The aim is to find, among 10 crystals of space group Pm-3n, a crystal whose lattice parameter a is 4.878 Å to within 0.020 Å. Candidates were calculated one after another using LDA in VASP 6.6.1. Each candidate is listed below together with its known mean atomic mass.

| candidate | mean atomic mass (u) |
|---|---|
| Nb3Au | 118.9 |
| V3Ni | 52.9 |
| Mo3Si | 79.0 |
| AgMo3 | 98.9 |
| NiMo3 | 86.6 |
| Ta3Sb | 166.2 |
| Nb3Sb | 100.1 |
| Ta3Au | 185.0 |
| Nb3Ge | 87.8 |
| Mo3Ge | 90.1 |

Within crystals of space group Pm-3n, the mean atomic mass and the lattice parameter a have mostly risen together in earlier results, those with a higher mean atomic mass having a larger lattice parameter a. The next candidate is chosen accordingly.

The first candidate is Mo3Si, whose lattice parameter a comes out as 4.842 Å. To raise the result, a candidate with a higher mean atomic mass is needed. NiMo3, at 86.6 u, gives 4.802 Å. The result for NiMo3 does not follow the expected trend and moves away from the target. The mean atomic mass is therefore only a partial guide, and further candidates are considered. As the result falls short of the target, the search moves to a higher mean atomic mass. The next candidate, Nb3Sb (100.1 u), yields 5.207 Å. Linear estimate from the last two points: target at a mean atomic mass of about 89.1 u. Closest remaining candidate: Mo3Ge, at 90.1 u. Result: 4.884 Å. This is the crystal that was looked for, and the search concludes after four runs.